The runs below search 11 crystals with the wurtzite structure for one whose lattice parameter c is 6.261 Å, allowing 0.080 Å either way. Each run covers one candidate and uses SevenNet-0+D3(BJ) in SevenNet.

The search uses the mean atomic mass of each candidate, already known and given in this table.

\begin{tabular}{lr}
\hline
candidate & mean atomic mass (u) \\
\hline
ZnSe & 72.2 \\
GaP & 50.3 \\
CdSe & 95.7 \\
MgTe & 76.0 \\
ZnTe & 96.5 \\
ZnS & 48.7 \\
InP & 72.9 \\
InAs & 94.9 \\
MgO & 20.2 \\
LiBr & 43.4 \\
SiC & 20.0 \\
\hline
\end{tabular}

The choice of candidates is guided by earlier results for crystals with the wurtzite structure. In these, a higher mean atomic mass has mostly come with a larger lattice parameter c.

ZnSe is calculated first, with a result of 6.582 Å.

Too high, so the next choice is GaP, whose mean atomic mass is lower (50.3 u). The result is 6.307 Å.

With this result the search is complete. It took two runs in total.